# Search among crystals of space group Cm for a target volume per atom

Objective: a volume per atom of 32.8 Å³ ± 0.8 Å³ among 13 crystals of space group Cm. Method: PBE in VASP, one candidate per run.

For guidance, the mean atomic mass of each candidate is known and tabulated here.

```
candidate	mean atomic mass (u)
YSc3Al2N6	30
Al2Ga5InAs8	70
Er4MnS7	79
MgZn6CdO8	41
ScAl2GaSiO8	25
Cd6Te3Se2S	104
ZrSi2SnO8	33
MgBe3O4	14
Al2Ga4SbAs2P3	58
Zn2Cd3Te2Se2S	91
Ni3Au2Sb2	116
MgZn3Te4	91
ScAlGa4As6	67
```

The choice of candidates follows a trend seen earlier for crystals of space group Cm. Where the mean atomic mass is higher, the volume per atom is mostly larger as well. First candidate: ScAlGa4As6. Calculated volume per atom: 24.6 Å³. Since the result is below target, Cd6Te3Se2S is chosen for its higher mean atomic mass of 104 u. It gives 32.3 Å³. The value agrees with 32.8 Å³ within tolerance, which identifies this crystal as the one being searched for.